## Finding the biaxial strain in the (001) plane at which Pd (fcc) reaches a target strain normal to the plane

Sought: the biaxial strain in the (001) plane that brings the strain normal to the plane of Pd (fcc) to -1.5 %, within 0.3 %. Each run uses PBEsol in GPAW. Runs are restricted to -2, -1, +1 and +2 %, and the search is confined to these settings.

At -1 %, the first calculation gives 1.5 %.

It is known that a crystal that is stretched in a plane usually gets thinner across it. Because the current value is too high, the next run used +1 % and obtained -1.5 %. That result is within the tolerance, and the search stops after two runs.